For In3Ni2Pd (Cmmm), the pressure is changed until the mean nearest-neighbour distance is 2.62 Å, within 0.01 Å. All runs are done with PBEsol in VASP. Only the values 0, 3, 6 and 12 GPa can be sampled in the calculations.

A first run at 0 GPa yields 2.64 Å. The last value was too high. It is known that pressure usually brings the atoms closer together. This points to 3 GPa as the next setting. The run gave 2.62 Å. This is within the tolerance of the target. The search ends here.